Finding the share of C replaced by Ge that sets the volume per atom of SiC (zinc blende)

For SiC (zinc blende), the share of C replaced by Ge is varied until the volume per atom lies within 0.6 Å³ of 18.0 Å³. The volume per atom at each setting is calculated with r2SCAN in VASP 6.6.1. Runs are available only at 0, 25, 50, 75 and 100 %.

At 50 %, the starting point, the result is 15.1 Å³. Too low, but one run gives no direction. A second run at 25 % yields 12.6 Å³. A straight line through the last two runs reaches the target at about 79 %. The nearest available setting, 75 %, gives 18.0 Å³. The value falls inside the tolerance, and the search ends here.